For SbI3 (R-3), the band gap should reach 1.83 eV, within 0.02 eV. The task is to find the pressure at which this happens. Each run is a PBEsol+D3(BJ) calculation in PySCF. Before these calculations, all structures were relaxed with PBE+D3(BJ). The calculations can only be done at 0, 2, 4 and 8 GPa.

At 0 GPa, the first run gives 1.95 eV.

A value above the target at the end of the range leaves only one direction open. The run with 2 GPa comes next and gives 1.83 eV.

The result matches 1.83 eV within the tolerance. So the search stops after two runs.